### Pressure required for a given volume per atom of Ge5Te4S (I4/mmm)

This section determines the pressure required for Ge5Te4S (I4/mmm) to reach a volume per atom of 24.2 Å³ within 0.1 Å³. All runs were performed in Quantum ESPRESSO at the PBE level. Calculations are available only at 0, 1, 2 and 4 GPa.

The first setting tested was 0 GPa, giving 25.9 Å³. Because pressure lowers the volume per atom, a result that is too high indicates on which side the next setting lies. 2 GPa was therefore run, giving 25.0 Å³.

A straight line through the last two runs reaches the target at about 3.8 GPa. The nearest available setting, 4 GPa, gave 24.2 Å³. The target of 24.2 Å³ is thereby met within the tolerance, and the search was stopped.